## Share of Ti replaced by Si as a control parameter for the electronic permittivity of TiO2 (P4_2/mnm)

The aim here is to find the share of Ti replaced by Si at which the electronic permittivity of TiO2 (P4_2/mnm) equals 3.901 to within 0.200. The calculations use PBEsol as implemented in VASP. Calculations are available only at 0, 25, 50, 75 and 100 %.

The initial run is made at 75 % and gives 4.583. Since the result is too high and its dependence on the setting is not yet known, a second run follows at 25 %. It yields 6.992. From a linear estimate through the last two points, the target lies at about 89 %. The next run therefore uses 100 % and gives 3.466. The search ends without a suitable setting. The target 3.901 lies between the results for the neighbouring settings 75 % and 100 %, but neither falls within the tolerance. The closest is 100 %, with 3.466, and a straight line between the two results reaches the target at about 90 %.

For reference, the runs described above are listed below in the sequence in which they were made.

| share replaced (%) | electronic relative permittivity |
|---|---|
| 75 | 4.583 |
| 25 | 6.992 |
| 100 | 3.466 |